## Screening films that contain gallium for a target ionisation energy

Using Quantum ESPRESSO with PBE, the workflow calculates the ionisation energy of 13 films that contain gallium one by one until it finds a value of 4.94 eV, within 0.03 eV.

Earlier calculations already provide the band gap for every candidate, and these values are collected in the following table.

```json
[
  {"candidate": "GaInSbP(11-20)", "crystal structure": "P3m1", "film": "4.3 Å", "band gap (eV)": 1.433},
  {"candidate": "AlGa2InO6(100)", "crystal structure": "–", "film": "12 Å, In at the surface", "band gap (eV)": 2.325},
  {"candidate": "Ga2In3As3P2(11-20)", "crystal structure": "R3m", "film": "6.3 Å", "band gap (eV)": 0.600},
  {"candidate": "GaInAsN(11-20)", "crystal structure": "R3m", "film": "5.7 Å", "band gap (eV)": 0.288},
  {"candidate": "Ga5As3P2(11-20)", "crystal structure": "R3m", "film": "8.0 Å", "band gap (eV)": 1.161},
  {"candidate": "AlGa2As3(010)", "crystal structure": "Imm2", "film": "6.1 Å", "band gap (eV)": 0.376},
  {"candidate": "Al3Ga2Sb4As(11-20)", "crystal structure": "R3m", "film": "6.5 Å", "band gap (eV)": 0.158},
  {"candidate": "Ga2In3As4P(100)", "crystal structure": "Imm2", "film": "8.4 Å", "band gap (eV)": 0.879},
  {"candidate": "GaIn2AsP2(100)", "crystal structure": "Imm2", "film": "6.2 Å", "band gap (eV)": 0.648},
  {"candidate": "AlGa2In2P5(11-20)", "crystal structure": "R3m", "film": "4.0 Å", "band gap (eV)": 1.961},
  {"candidate": "K3GaP2(110)", "crystal structure": "C2/c", "film": "21.8 Å", "band gap (eV)": 1.133},
  {"candidate": "GaCuPCl(11-20)", "crystal structure": "R3m", "film": "7.7 Å", "band gap (eV)": 1.832},
  {"candidate": "GaInBiI(10-10)", "crystal structure": "P6_3mc", "film": "13.2 Å", "band gap (eV)": 0.285}
]
```

Among films that contain gallium, earlier results show that those with a larger band gap mostly have a higher ionisation energy. This guides the choice of the next candidate. The first calculation, for GaCuPCl(11-20), yields 5.45 eV. This is too high, so the next candidate should have a smaller band gap. The choice is GaInSbP(11-20), whose band gap is 1.433 eV, and it gives 5.23 eV. The linear estimate from the last two results is a band gap of about 0.907 eV. Among those left, Ga2In3As4P(100) lies closest (0.879 eV) and gives 4.92 eV. This crystal satisfies the target within the tolerance, which ends the search after three runs.